# Finding the biaxial strain in the (010) plane that gives Si3Ge3N8 (C2) a chosen in-plane stress

We want the biaxial strain in the (010) plane at which Si3Ge3N8 (C2) has an in-plane stress of −5.13 GPa, give or take 0.70 GPa, and find it with PBE in VASP. Only the settings -2.4, -1.2, +1.2 and +2.4 % are available for runs.

The first run, at +2.4 %, gives 7.48 GPa.
As more stretching needs more tensile stress, and the result so far is too high, +1.2 % is tried next. It yields 3.73 GPa.
A linear estimate from the last two runs gives about −1.6 %. The nearest setting we can use is −1.2 %, and it yields −3.67 GPa.
The result moved towards the target without reaching it, so −2.4 %, further along, is next. It yields −7.20 GPa.
Since −2.4 % and −1.2 % are next to each other among the settings and the target of −5.13 GPa lies between their results, there is nothing further to try. Neither is within the tolerance. The nearer result is −3.67 GPa, for −1.2 %, and a straight line between the two reaches the target at about −1.7 %.